# Finding a target density among crystals that contain selenium

Which of these 9 crystals that contain selenium has a density of 6.849 g/cm³, within 0.100 g/cm³? To find out, we calculate the density candidate by candidate, with SevenNet-l3i5+D3(BJ) in SevenNet.

The table below lists the mean atomic mass of each candidate, which is already known.

```
candidate,structure,mean atomic mass (u)
Mo2SeS3,Pm,61.2
Ga2In2TeSe3,P3m1,91.7
Al4Se3S,P3m1,47.1
H2SeO4,P2_12_12_1,20.7
Mo4Se7S,P3m1,80.7
SiSe2,C222_1,62.0
LiScSe2,I4_1/amd,52.5
Sn2Se3S,Cm,84.4
Mg3Cd3Se5S,P3m1,69.8
```

The choice is guided by what earlier results show for crystals that contain selenium. Within this group, a higher mean atomic mass mostly comes with a higher density.

We begin with Mo2SeS3, which gives 5.655 g/cm³. We are below the target, and a crystal with a higher mean atomic mass comes next: Mo4Se7S, at 80.7 u. Its result is 6.810 g/cm³. This crystal is the one we were looking for, so the search ends here.